Searching crystals that contain aluminium for a target band gap

Which of 10 crystals that contain aluminium has a band gap of 0.84 eV, within 0.20 eV? We calculate the band gap with HSE06@PBE in GPAW, one candidate after another. The calculations start from crystal structures relaxed with r2SCAN. The mean atomic mass of each candidate is already known and appears in the following table.

```
candidate          mean atomic mass (u)
LuAlO3 (P6_3/mmc)                    50
NaAlSiO4 (P6_3)                      20
Al3In2SbAs4 (Cm)                     73
Al3GaO6 (Cm)                         25
Zn3Al2N4 (C2/c)                      34
YAlGaInO6 (R3)                       40
AlGa5As4P2 (Pmm2)                    61
NaZr2AlO6 (Pmm2)                     33
Al4GaB3As8 (Cm)                      51
La2AlBiO6 (C2/m)                     61
```

For crystals that contain aluminium, earlier results link a higher mean atomic mass to a mostly smaller band gap, and the search relies on this link.

The search starts at La2AlBiO6, whose band gap is 3.65 eV. The result is too high. A higher mean atomic mass points to Al3In2SbAs4, with 73 u, and the calculation gives 0.89 eV. The value lies within the tolerance, so this is the crystal in question and no further candidates need checking.